Candidate search for a specified density among crystals that contain silicon

This search looked for a crystal among 15 crystals that contain silicon whose density was 7.6 g/cm³ to within 0.4 g/cm³. Each candidate was calculated separately with optB88-vdW in SIESTA.

The table below gives the known mean atomic mass of each candidate.

\begin{tabular}{lrr}
\hline
candidate & structure & mean atomic mass (u) \\
\hline
HfVSi2 & Pmmm & 71.4 \\
NaLiSi4N6 & Cm & 18.9 \\
YIr2ReSi2 & Cmmm & 119.3 \\
Si5Sn7 & C2 & 80.9 \\
CuSiP2 & I-42d & 38.4 \\
LaIr3Si2 & P6/mmm & 128.6 \\
WSi & Cmmm & 106.0 \\
Mg2Si & antifluorite & 25.6 \\
Mg2SiGeN4 & Pc & 25.7 \\
NiPdPtSi6 & Imm2 & 58.7 \\
Si3C & Fmm2 & 24.1 \\
CoPtSi4 & P4/mmm & 61.1 \\
TiIrSi & P-62m & 89.4 \\
Si3Sn & P2\_1/m & 50.7 \\
Si3Ge3N8 & Pm & 29.6 \\
\hline
\end{tabular}

In earlier results for crystals that contain silicon, a higher density was mostly found where the mean atomic mass was higher. This trend guided the search.

The first calculation, for Mg2SiGeN4, gave 3.7 g/cm³.

Being too low, the value called for a crystal with a higher mean atomic mass. CoPtSi4, at 61.1 u, was chosen and gave 6.8 g/cm³.

The last two results, joined by a straight line, suggested a mean atomic mass of about 70.2 u. The next run was therefore for HfVSi2, at 71.4 u, and gave 7.6 g/cm³.

This crystal was accepted as the one sought, which ended the search.